## The share of Zr replaced by In at which ZrN (rock salt) attains a prescribed mean nearest-neighbour distance

This section seeks the share of Zr replaced by In for which ZrN (rock salt) attains a mean nearest-neighbour distance of 2.3143 Å, allowing a deviation of 0.0010 Å. The mean nearest-neighbour distance is calculated with PBE using VASP. Runs were possible at 0, 33.3, 66.7 and 100 % only, and the discussion below is confined to these settings.

As a starting point, the calculation at 0 % gives 2.2974 Å. With the initial run placed at the end of the range and its result lying below the target, every remaining candidate setting lies on a single side. Of these, 33.3 % is taken next, and it gives 2.3115 Å.

The last step moved the value in the right direction but not far enough. The next calculation is therefore made further on, at 66.7 %, and gives 2.3149 Å. The result agrees with the target of 2.3143 Å to within the tolerance, so no further runs are required.